A series of PBEsol calculations with GPAW was used to identify the strain along [100] under uniaxial stress at which the uniaxial stress of HfTi3Si2Ge2 (Pm) comes to -2.577 GPa, within 0.500 GPa. Calculations are available only at the following settings: -2, -1, +1 and +2 %.

The first setting, -2 %, gives a value of -5.132 GPa.

Because more stretching needs more tensile stress, a value that is too low indicates on which side the target lies. The next run was therefore made at -1 % and yielded -2.535 GPa.

This agrees with the target of -2.577 GPa within the tolerance, and the search ends after two runs.